The question is at which share of Al replaced by Sc the lattice parameter a of AlN (zinc blende) reaches 4.75 Å, within 0.02 Å. I answered it with r2SCAN+rVV10 calculations in the unnamed code. Runs are only possible at 0, 25, 50, 75 and 100 %, so I'll stick to those.

First I tried 50 %. That gives 4.62 Å. That is too low, and one run doesn't tell me which way to go, so I made a second run at 100 %. It gives 4.86 Å. Fitting a straight line to the last two points puts the target near 77 %, so I ran the closest available setting, 75 %, and got 4.74 Å. This is close enough to 4.75 Å, so no further runs were needed.